For InSe (P6_3/mmc), we look for the pressure giving a shortest interatomic distance of 2.634 Å, accepting results within 0.003 Å. The calculations use r2SCAN+rVV10 in the unnamed code. The workflow supports runs at the following settings only: -1, 0, 0.9, 2.1 and 4.5 GPa.

A first calculation at 0 GPa returns 2.643 Å. At this point the result is too high. It is known that pressure usually brings the atoms closer together, so the search moves to 0.9 GPa, obtaining 2.633 Å.

As this falls within the tolerance, the search is complete after two runs. Between the runs made, the value of 2.634 Å itself would be reached at approximately 0.810 GPa.